# Finding the biaxial strain in the (001) plane that gives ZnSnAs2 (I-42d) a target band gap

Using the unnamed code with r2SCAN, we search for the biaxial strain in the (001) plane at which ZnSnAs2 (I-42d) has a band gap of 0.279 eV, to within 0.006 eV. Runs can be done at -1, -0.5, 0, +0.5 and +1 %, but not at any setting in between or beyond.

The first run, at -0.5 %, gives 0.336 eV.
We are above the target, and with only one run we cannot say which way to go. Trying +0.5 % gives 0.276 eV.
That falls close enough to 0.279 eV, and the search is done.
If we interpolate between the runs, the value of exactly 0.279 eV falls at about +0.450 %.